## Going through crystals of three elements to match a maximum atomic spin moment

We're looking through 15 crystals of three elements for a maximum atomic spin moment of 4.392 μB, with a tolerance of 0.100 μB. The maximum atomic spin moment of each candidate is calculated with r2SCAN in VASP 6.6.1 as we go. Earlier calculations have the mean nearest-neighbour distance for all the candidates, listed below.

```
candidate                  mean nearest-neighbour distance (Å)
MnCo2Sn (Heusler)                                         2.58
CaNi2O4 (I4_1/a)                                          1.90
CoRu4Mo3 (C2)                                             2.46
Ba3Ru2O7 (I4/mmm)                                         2.20
Ca3Ru2O7 (I4/mmm)                                         2.06
MnCdTe2 (R3m)                                             2.77
MgVN2 (P6_3/mmc)                                          2.07
CaRuO3 (cubic perovskite)                                 2.11
Ta2NiO6 (P4_2/mnm)                                        1.99
CaFeO2 (P4/mmm)                                           2.08
Cr2CdS4 (spinel)                                          2.43
FeCoNi (I4mm)                                             2.46
Cs2MnS2 (Ibam)                                            2.90
BaCoO3 (P6_3/mmc)                                         2.06
LaCrO3 (Pnma)                                             2.07
```

Going by earlier results for crystals of three elements, those whose mean nearest-neighbour distance is larger mostly have a maximum atomic spin moment that is larger. That steers the next pick.

Our first calculation is for CaNi2O4, which comes to 0.849 μB. The result lies below the target. The next candidate therefore has a larger mean nearest-neighbour distance, namely MnCdTe2 at 2.77 Å, and gives 4.445 μB. So this is the crystal we were looking for.